Searching among films that contain nitrogen for a given ionisation energy

Among 9 films that contain nitrogen, we look for one whose ionisation energy is 4.9 eV, to within 0.1 eV. Each candidate is calculated in turn with PBE+D3, using SIESTA. All crystal structures were first relaxed with a different method, namely PBE, and then used in these calculations. For each candidate, the band gap is already known from previous calculations, and the table below gathers them.

```
candidate,crystal structure,film,band gap (eV)
Al2InN3(11-20),P3m1,4.9 Å,0.782
ZnGeN2(100),Pna2_1,8.3 Å,1.167
AlN(11-20),wurtzite,9.4 Å,3.042
NaGeN(11-20),P6_3mc,4.7 Å,1.225
GaAlN2(010),Cm,4.8 Å,1.578
Mg2SiSnN4(100),I-4,4.7 Å,0.737
GaN(10-10),wurtzite,11.2 Å,1.521
Si3N4(0001),P6_3/m,4.4 Å,1.158
AlCuNCl(11-20),P3m1,4.9 Å,1.005
```

For films that contain nitrogen, previous results indicate that the band gap and the ionisation energy tend to rise together, those with a larger band gap mostly having a higher ionisation energy. We use this to pick candidates.

For Si3N4(0001), the first candidate, the calculation gives an ionisation energy of 5.8 eV.

This is too high, so the next candidate should have a smaller band gap: Mg2SiSnN4(100), with a band gap of 0.737 eV. It gives 4.3 eV.

A linear estimate from the last two results places the target near a band gap of 0.905 eV. The closest candidate left is AlCuNCl(11-20), with 1.005 eV. It yields 4.9 eV.

The result meets the target of 4.9 eV within the tolerance, and this crystal is the one sought.